I searched 10 crystals of space group P1 for a longitudinal speed of sound of 8.1 km/s, with a tolerance of 0.1 km/s, calculating one candidate at a time with rigid-ion Morse in LAMMPS 22 Jul 2025. The table below lists the mean nearest-neighbour distance of every candidate, as known from earlier calculations.

| candidate | mean nearest-neighbour distance (Å) |
|---|---|
| Mg4SiGe2SnO12 | 1.8123 |
| Li4Si3GeO10 | 1.6779 |
| Ba4SiGe3O12 | 1.8612 |
| Li2Al2Si3GeO12 | 1.6713 |
| Li2Sc2SiGe3O12 | 1.7460 |
| CaMgGe4O10 | 1.8061 |
| Ba4Si3GeO12 | 1.8140 |
| MgZn3Si2Ge2O12 | 1.7195 |
| TiSiSnO6 | 1.6905 |
| Li2Al2SiGe3O12 | 1.7162 |

Among crystals of space group P1, a larger mean nearest-neighbour distance has mostly gone with a lower longitudinal speed of sound in earlier results. I relied on that when picking candidates.

The first run, on CaMgGe4O10, gives 7.1 km/s.

To bring the value up, Li2Sc2SiGe3O12 is chosen for its smaller mean nearest-neighbour distance (1.7460 Å). Result: 6.8 km/s.

That result for Li2Sc2SiGe3O12 goes against the trend, so the mean nearest-neighbour distance alone doesn't decide it. I continued from this point. To bring the value up, TiSiSnO6 is chosen for its smaller mean nearest-neighbour distance (1.6905 Å). Result: 5.4 km/s.

That result for TiSiSnO6 goes against the trend, so the mean nearest-neighbour distance alone doesn't decide it. I continued from this point. To bring the value up, Li2Al2Si3GeO12 is chosen for its smaller mean nearest-neighbour distance (1.6713 Å). Result: 8.1 km/s.

This crystal is the one I was searching for.